I searched for the strain along [0001] under uniaxial stress at which the Fermi velocity of AlAg (R-3m) comes to 10.264 ×10⁵ m/s, with a tolerance of 0.006 ×10⁵ m/s, running PW91 in Elk. The structures were relaxed beforehand with PBE, not with the method used for these values. My runs are limited to 0, +0.8, +1.6 and +2.4 %, with nothing in between.

At +0.8 % the first calculation gives 10.247 ×10⁵ m/s.
That is too low, and one run doesn't tell me which way to go, so I made a second run at 0 %. It gives 10.261 ×10⁵ m/s.
This is close enough to 10.264 ×10⁵ m/s, so no further runs were needed.